To find the pressure for which the lattice parameter c of TaCrAlC (P-3m1) equals 13.101 Å within 0.020 Å, we run a series of r2SCAN calculations in VASP 6.6.1. The choice is restricted to the settings 0, 5, 10, 15 and 20 GPa, since runs are possible at these values only.

We start at 0 GPa, which gives 13.202 Å. So far the value is too high. Since pressure usually shortens the lattice parameters, the next run moves to the side that this points to, with 10 GPa, and gives 12.994 Å. A linear estimate through the two most recent results points to about 4.9 GPa. At 5 GPa, the nearest setting available, we get 13.093 Å. This meets the tolerance, and the search ends here, having taken three runs in total.